The task is to find, among 16 crystals that contain nitrogen, a crystal whose elastic constant C11 is 222.2 GPa within 10.0 GPa. Each candidate is computed in turn with vdW-DF-cx in SIESTA 5.4.2.

For each candidate, the volume per atom from earlier calculations is listed here.

```json
[
  {"candidate": "HfMoN2", "structure": "P-6m2", "volume per atom (Å³)": 10.73},
  {"candidate": "Sc2AlGaN4", "structure": "P4/mmm", "volume per atom (Å³)": 10.36},
  {"candidate": "ZnSiN2", "structure": "P3m1", "volume per atom (Å³)": 10.60},
  {"candidate": "HfWN2", "structure": "P-6m2", "volume per atom (Å³)": 10.81},
  {"candidate": "AlN", "structure": "wurtzite", "volume per atom (Å³)": 10.61},
  {"candidate": "Al2PN", "structure": "R3m", "volume per atom (Å³)": 15.32},
  {"candidate": "Si3N4", "structure": "Fd-3m", "volume per atom (Å³)": 8.45},
  {"candidate": "Sc2AlN3", "structure": "I-4m2", "volume per atom (Å³)": 13.06},
  {"candidate": "ZnGeN2", "structure": "R3m", "volume per atom (Å³)": 11.81},
  {"candidate": "InB3N4", "structure": "P-43m", "volume per atom (Å³)": 8.12},
  {"candidate": "Ga4AsN3", "structure": "P-43m", "volume per atom (Å³)": 14.30},
  {"candidate": "ScInN2", "structure": "R-3m", "volume per atom (Å³)": 12.10},
  {"candidate": "Sn3N4", "structure": "Fd-3m", "volume per atom (Å³)": 13.81},
  {"candidate": "Zn2NCl", "structure": "P3m1", "volume per atom (Å³)": 16.51},
  {"candidate": "Hf3N4", "structure": "Fd-3m", "volume per atom (Å³)": 13.13},
  {"candidate": "Cu2CN2", "structure": "I4/mmm", "volume per atom (Å³)": 12.14}
]
```

Earlier results for crystals that contain nitrogen show that those with a larger volume per atom mostly have a lower elastic constant C11. This guides the choice of the next candidate.

To start, we take Zn2NCl, which gives 150.7 GPa.

As the value falls short of the target, the next candidate should have a smaller volume per atom. This is Al2PN, at 15.32 Å³, which gives 163.7 GPa.

Drawing a straight line through the last two points suggests a volume per atom of roughly 9.96 Å³. We take Sc2AlGaN4, with 10.36 Å³, and obtain 455.6 GPa.

By a straight line through the two latest results, the target lies near a volume per atom of 14.33 Å³. Trying Ga4AsN3 (14.30 Å³) gives 176.5 GPa.

From a linear estimate, the target corresponds to a volume per atom near 13.65 Å³. The closest remaining crystal is Sn3N4, at 13.81 Å³, and its result is 228.4 GPa.

Here we have found the crystal in question, and no further run is needed.